## Reaching a target density in AlB3N4 (Imm2) through the pressure

The task is to find the pressure that gives AlB3N4 (Imm2) a density of 2.55 g/cm³ within 0.02 g/cm³. Each run is a PBE+D3(BJ) calculation in VASP. We can run the calculations at 0, 2, 4, 6 and 8 GPa and at no other setting.

At 0 GPa, the first calculation gives 2.33 g/cm³. So far the value is too low. The next setting follows from the fact that pressure raises the density, which points to 2 GPa. Its result is 2.47 g/cm³. The straight line through the two most recent points crosses the target at about 3.1 GPa. Running at 4 GPa, the nearest option, gives 2.56 g/cm³. That is within the tolerance, so the search stops here.